# The maximum atomic spin moment as a selection criterion for crystals that contain palladium

The task is to find, among 12 crystals that contain palladium, one with a maximum atomic spin moment of 3.8 μB ± 0.1 μB. Candidates are calculated one after another with WC in FLEUR. The structures used here had been relaxed beforehand with a different method, r2SCAN. For each candidate, the table lists the density of states near the Fermi level obtained in earlier calculations.

```
candidate  structure  DOS within 0.2 eV of the Fermi level (states/eV per atom)
CrNiPdPt        P2/m                                                      1.373
Mn2CoPd       P4/mmm                                                      0.547
FePd       CsCl type                                                      1.441
MnCo5Pd2      I4/mmm                                                      1.077
Fe3Pd3Pt2      P-4m2                                                      0.912
Co5Pd          P-3m1                                                      1.120
FeNiPdPt        P2/m                                                      0.989
Fe3Co2Pd       P-3m1                                                      1.113
Fe2PdPt5      I4/mmm                                                      1.127
CoNiPdPt        P2/m                                                      1.337
FeCo2Pd       I4/mmm                                                      1.006
MnPd       CsCl type                                                      0.568
```

For crystals that contain palladium, earlier results suggest that the density of states near the Fermi level and the maximum atomic spin moment mostly move in opposite directions. Candidates with a higher density of states near the Fermi level are therefore expected to have a smaller maximum atomic spin moment.

1. FeNiPdPt is calculated first, and its maximum atomic spin moment is 3.1 μB.
2. The value is too low, so the search turns to a lower density of states near the Fermi level: MnPd, at 0.568 states/eV per atom, gives 4.0 μB.
3. The value is too high, so the search turns to a higher density of states near the Fermi level: Fe3Pd3Pt2, at 0.912 states/eV per atom, gives 3.1 μB.

The search is concluded at this step. Given the rule that guided it and the values obtained, the density of states near the Fermi level sought lies between 0.568 states/eV per atom and 0.912 states/eV per atom. Among the candidates that have not been tried, there is none in this range. For comparison, the closest result was that of MnPd, at 4.0 μB, after three runs in total.